We ask what biaxial strain in the (100) plane brings the mean nearest-neighbour distance of ZrTiCo2Si4 (Pm) to 2.425 Å, allowing a deviation of 0.002 Å. The answer is sought through calculations with PBEsol in VASP 6.6.1. Runs are possible at no settings other than 0, +1, +2 and +3 %, so the question can be answered only to within the spacing of this set.

A first calculation at +3 % yields 2.437 Å.

It is known that stretching a crystal usually moves its atoms apart. With the current value too high, this fixes the side on which the search must continue, and the run with +2 % returned 2.425 Å.

That is close enough to 2.425 Å, so no further run is needed.